This search runs through 10 crystals of three elements, one HSEsol calculation in VASP 6.6.1 at a time, until a band gap of 0.832 eV, within 0.200 eV, turns up. The atomic positions and cell shapes are relaxed beforehand with PBE. For each candidate, the table lists the mean atomic mass, which is known beforehand.

| candidate | structure | mean atomic mass (u) |
|---|---|---|
| Si3SnO8 | C2/m | 27.58 |
| ZnSnN2 | P-4m2 | 53.03 |
| InCuTe2 | I-42d | 108.39 |
| Sn2Bi2O7 | Fd-3m | 69.76 |
| MgZnO2 | R3m | 30.42 |
| AlInAs2 | P-4m2 | 72.91 |
| Co2PI | P-6m2 | 68.94 |
| ZrSiO4 | P2 | 30.55 |
| Ti2GeO6 | C222 | 29.37 |
| ScInO3 | C2/m | 41.55 |

Among crystals of three elements, a higher mean atomic mass mostly goes with a smaller band gap, according to earlier results. The search uses this to pick its next candidate.

The search starts with Si3SnO8. Its band gap is 4.903 eV.

To bring the value down, we try AlInAs2, with a mean atomic mass of 72.91 u, which is higher. It returns 1.150 eV.

Too high. We turn to InCuTe2, whose mean atomic mass is higher at 108.39 u, and obtain 0.680 eV.

The result meets the target of 0.832 eV, so this crystal is the answer.